At what biaxial strain in the (111) plane does the density of CdTe (zinc blende) come to 5.97 g/cm³, within 0.01 g/cm³? To find out, we ran LDA calculations in VASP 6.6.1 at several settings. The calculations can only be carried out at 0, +0.75, +1.5 and +2.25 %, so the answer has to come from among these settings.

At +1.5 %, the first calculation yields 5.91 g/cm³.

Our current value is too low. Physics points the way here: stretching a crystal usually lowers its density. Following that, we moved to +0.75 % and obtained 5.97 g/cm³. This meets the tolerance, and the search is finished.